## Finding the shear strain between [110] and [001] that gives Mo (bcc) a chosen mean nearest-neighbour distance

I looked for the shear strain between [110] and [001] at which the mean nearest-neighbour distance of Mo (bcc) reaches 2.7032 Å, within 0.0010 Å, by calculating it with PBEsol in VASP 6.6.1. Only 0, +0.75, +1.5 and +2.25 % can be used as settings.

At 0 %, the first calculation yields 2.7121 Å.

First run: an extreme setting, and the value is too high. There is nothing further out in that direction, so the search moves the other way. +0.75 % gives 2.7025 Å.

That is close enough to the target of 2.7032 Å, and no further runs were needed.